The question is at which biaxial strain in the (11-20) plane the volume per atom of NiAg (R-3m) equals 14.859 Å³, to within 0.020 Å³. It is answered by EAM calculations carried out in LAMMPS. Runs are available only at the following settings: 0, +1, +2 and +3 %.

The initial calculation at 0 % yields 14.551 Å³. As stretching a crystal usually gives it more volume, a value that is too low indicates on which side to continue. The next run uses +2 % and yields 14.861 Å³. This meets the target: at +2 % the value is 14.861 Å³. The search used two runs.